Screening crystals of the NiAs type by maximum zone-centre phonon frequency without LO shift

The question was which of 10 crystals of the NiAs type has a maximum zone-centre phonon frequency without LO shift of 113 cm⁻¹, to within 10 cm⁻¹. I calculated the maximum zone-centre phonon frequency without LO shift for one candidate at a time with MACE-MPA-0 in MACE 0.3.16. The table below gives the volume per atom for each candidate, taken from earlier calculations.

| candidate | volume per atom (Å³) |
|---|---|
| ScTe | 25.601 |
| LiB | 10.837 |
| TaS | 15.479 |
| RhB | 10.248 |
| ZrTe | 24.009 |
| PdSb | 21.145 |
| SmY | 33.019 |
| InSn | 29.697 |
| FePd | 14.074 |
| TaP | 15.302 |

Among crystals of the NiAs type, a larger volume per atom usually goes with a lower maximum zone-centre phonon frequency without LO shift, at least in earlier results. That steered which candidates I picked.

The first candidate was TaP, with a maximum zone-centre phonon frequency without LO shift of 378 cm⁻¹.

Too high, so I moved to a crystal with a larger volume per atom, namely PdSb (21.145 Å³), which gave 187 cm⁻¹.

Fitting a straight line to the last two results gives a volume per atom of 23.409 Å³ or so for the target. Among the rest, ZrTe is closest at 24.009 Å³, and its value came to 202 cm⁻¹.

ZrTe went the wrong way, contrary to the rule of thumb, which shows that the volume per atom is not the whole story. With the result too high, I turned to ScTe, which has a larger volume per atom (25.601 Å³), and obtained 181 cm⁻¹.

A straight line through the last two results puts the target at a volume per atom of about 30.756 Å³. Of those left, InSn comes nearest with 29.697 Å³, and it gave 116 cm⁻¹.

This crystal fits the target, so no further candidates needed checking.